**On the biaxial strain in the (001) plane required for a given band gap of Sr2Sb2S3O2 (C2/m)**

For Sr2Sb2S3O2 (C2/m), the biaxial strain in the (001) plane is sought at which the band gap comes to 1.16 eV, within 0.01 eV. Each run is a calculation with BEEF-vdW in VASP. The set of settings at which calculations were possible is limited to -2.4, -1.2, 0, +1.2 and +2.4 %.

At 0 %, the initial run yields 1.22 eV. The value lies above the target. To establish the direction in which to proceed, a second run is made at +2.4 %, with the result 1.16 eV. The target is thus reached within the tolerance, and the search ends here.